The question here is simple: which share of Ir replaced by Rh gives AlIr (CsCl type) a longitudinal speed of sound of 5.674 km/s, to within 0.060 km/s? We answer it step by step with PBEsol calculations in VASP. We are limited to a fixed set of settings here, namely 0, 25, 50, 75 and 100 %, so no other values can be chosen.

A first run at 0 % returns 5.441 km/s. As the first run was made at an end of the range and fell short, there is just one direction left to explore. Trying 50 % gives 5.821 km/s. If we draw a straight line through the last two results, it meets the target at roughly 31 %. We therefore run at 25 %, the closest available setting, and get 5.677 km/s. That is close enough to the target of 5.674 km/s, and we can stop.